## Candidate search for a given minimum direct gap among crystals of space group C222

Which of 11 crystals of space group C222 has a minimum direct gap of 4.5 eV, within 0.1 eV? The minimum direct gap is calculated with HSE06 in VASP 6.6.1 for one candidate at a time. Before these calculations, all structures had been relaxed with PBE.

The mean atomic mass of each candidate is already known:

| candidate | mean atomic mass (u) |
|---|---|
| GeC2O6 | 21.4 |
| Ti2GeO6 | 29.4 |
| Si2SnO6 | 30.1 |
| WMo2Si6 | 60.5 |
| ZrHfSi2O8 | 37.8 |
| Zr2GeO6 | 39.0 |
| ZrHfGe2O8 | 45.2 |
| ZrSi2O6 | 27.0 |
| TiSi2O6 | 22.2 |
| ZrSi3O8 | 25.3 |
| HfSi2O6 | 36.7 |

Earlier results for crystals of space group C222 show that those with a higher mean atomic mass mostly have a smaller minimum direct gap. This guides the choice of candidates.

Starting with HfSi2O6, the calculation gives 6.9 eV. Too high. Next is WMo2Si6, with the higher mean atomic mass of 60.5 u, giving 1.1 eV. Linear estimate: target at mean atomic mass ≈ 46.5 u. The closest remaining candidate, ZrHfGe2O8 at 45.2 u, gives 4.5 eV. This crystal is the one sought. Search complete.